For BiSbTe3 (P2/m) I look for the strain along [010] under uniaxial stress that brings the band gap to 0.387 eV within 0.006 eV. The runs are HSEsol calculations done in VASP. Before these calculations I relaxed the crystal structures with a different method, PBE+D3(BJ). For this question I am restricted to runs at 0, +1, +2 and +3 %.

The run at 0 % comes first and gives 0.416 eV. The first run used a setting at one end of the available range, and its result was too high. Only the settings on one side of it are left, so I run +2 % next. It gives 0.352 eV. On a straight line through the last two runs the target lies at about +0.9 %, so I go to +1 %, the nearest setting on offer. It gives 0.390 eV. This is within the tolerance, so I stop here.